Finding the pressure at which SnBr4 (P2_1/c) has the desired density

At what pressure does the density of SnBr4 (P2_1/c) reach 5.3 g/cm³, within 0.1 g/cm³? This is determined by calculations with r2SCAN+D3(BJ) in VASP. The available settings are limited to 0, 2, 4 and 6 GPa, and no runs can be made at other values.

At 4 GPa, the first calculation yields 5.1 g/cm³. It is known that pressure raises the density. With the current value too low, this points to 6 GPa as the next setting, which gives 5.3 g/cm³. The target is 5.3 g/cm³, and this result falls within the tolerance. The search ends after two runs.